Using PBE in VASP, we search for the share of Al replaced by Ga at which AlAs (rock salt) has a bulk modulus of 77.46 GPa, to within 0.50 GPa. Calculations are available only at 0, 25, 50, 75 and 100 %.

We begin at 25 %, which gives 79.28 GPa. A single run leaves the direction open, and the value is above the target. We therefore calculate at 0 % as well and obtain 80.72 GPa. From the last two runs, a linear estimate puts the target at about 57 %. The closest available setting is 50 %, which gives 77.33 GPa. With this, the search for 77.46 GPa is complete after three runs.